# Li6SeC (P-6m2): adjusting pressure to obtain a required volume per atom

The aim is to find the pressure at which Li6SeC (P-6m2) attains a volume per atom of 11.772 Å³ (tolerance 0.100 Å³). Calculations with r2SCAN in GPAW 26.7.0 are used to answer this. The runs were restricted to 0, 3, 6 and 12 GPa, and no other settings can be evaluated.

Starting at 0 GPa, the value obtained is 13.425 Å³. At this stage the result is too high. It is known that pressure lowers the volume per atom. The search therefore moves to 3 GPa, where the value is 12.507 Å³. From the last two runs, a linear estimate puts the target at approximately 5.4 GPa. The nearest setting that can be used is 6 GPa, which gives 11.832 Å³. With this result inside the tolerance, the search stops.